Problem: find the thickness of a film with (10-10) faces at which the density of states near the Fermi level of Ti4Al2CN (P-3m1) reaches 0.81 states/eV per atom within 0.01 states/eV per atom. The density of states near the Fermi level is calculated with PBEsol in SIESTA 5.4.2. Structures: relaxed with PBE prior to these calculations. Only the settings 5.3, 7.9, 10.5 and 13.1 Å can be computed.

At 13.1 Å the calculation yields 0.65 states/eV per atom.

With 10.5 Å, the next run gives 0.72 states/eV per atom. This setting was chosen because the first run, made at the outermost available setting, gave a value below the target, which leaves settings on one side only.

Since the value approached the target without reaching it, the setting is moved further, to 5.3 Å, giving 0.81 states/eV per atom.

The result lies within the tolerance, so the search ends here.

A complete record of the runs, in the order carried out, is given below.

| thickness (Å) | DOS within 0.2 eV of the Fermi level (states/eV per atom) |
|---|---|
| 13.1 | 0.65 |
| 10.5 | 0.72 |
| 5.3 | 0.81 |